For ZnCd3Te2Se2 (Amm2), we vary the strain along [001] under uniaxial stress until the minimum direct gap matches 0.392 eV within 0.004 eV. All runs use PBEsol in VASP 6.6.1. The available settings are limited to -3.6, -2.4, -1.2 and 0 %.

We start at -1.2 % and obtain 0.420 eV. The value exceeds the target. To find the direction, we run a second calculation at 0 %, which gives 0.391 eV. The result meets the target of 0.392 eV within the tolerance, so the search stops after two runs.